Which biaxial strain in the (010) plane brings the density of NbW3S8 (Imm2) to 7.07 g/cm³, within 0.02 g/cm³, can be answered with rev-vdW-DF2 calculations in VASP, and that is what was done here. The choice is restricted to -3, -2, -1 and 0 %, since those are the only settings at which runs can be made.

The first run, at 0 %, gives 6.85 g/cm³. Because stretching a crystal usually lowers its density, a result that is too low points toward -1 %. Running that setting gives 6.97 g/cm³.

A linear estimate from the last two results points to roughly -1.8 %. Running at -2 %, the nearest setting to that, gives 7.08 g/cm³. That meets the target within the tolerance, so we can stop here.

All of the runs mentioned so far are collected below, in the order in which they were made.

```
strain (%),density (g/cm³)
0,6.85
-1,6.97
-2,7.08
```